Tuning the mean nearest-neighbour distance of YInN2 (R-3m) through the pressure

To find the pressure at which YInN2 (R-3m) attains a mean nearest-neighbour distance of 2.3957 Å, within 0.0010 Å, we performed a series of PBE calculations with CP2K 2026.2. Since runs are possible only at 0, 1.5, 3 and 4.5 GPa, the answer is restricted to these values.

We began at 0 GPa, where the calculation yields 2.4099 Å. It is known that pressure usually brings the atoms closer together. As the current result was too high, this pointed to 1.5 GPa as the next setting, and the run there gave 2.4029 Å. Drawing a straight line through the last two points suggests that the target is reached at roughly 3.0 GPa. At the nearest available setting, 3 GPa, the calculation yields 2.3959 Å. This value lies within the tolerance, so the search was complete after three runs.

The table below lists all of the runs described above in the order in which they were performed.

| pressure (GPa) | mean nearest-neighbour distance (Å) |
|---|---|
| 0 | 2.4099 |
| 1.5 | 2.4029 |
| 3 | 2.3959 |